At what pressure does GdN (rock salt) attain a lattice parameter a of 4.85 Å, to within 0.01 Å? Calculations with PBEsol in VASP 6.6.1 are used to answer this. Calculations are available only at the following settings: 0, 4, 8 and 12 GPa.

A first calculation is made at 0 GPa and returns 4.92 Å. So far the value is too high. It is known that pressure usually shortens the lattice parameters. The search therefore moves to 4 GPa, and the result is 4.89 Å. A linear estimate from the two latest runs gives approximately 9.3 GPa. The nearest available setting is 8 GPa, where the result is 4.85 Å. This value satisfies the tolerance, and the search therefore ends.